Calculations with PBEsol in the unnamed plane-wave code are used to find at which biaxial strain in the (001) plane the minimum optical phonon frequency of YSc2In2N5 (Imm2) equals 97 cm⁻¹, within 1 cm⁻¹. Calculations are available only at -0.8, 0, +0.8 and +1.6 %.

The search begins at +1.6 %, which gives 94 cm⁻¹.

The search began at the end of the range of settings, where the result came out too low. This leaves settings on one side only. With +0.8 % the calculation gives 98 cm⁻¹. The result is within the tolerance, and with that the search is complete after two runs.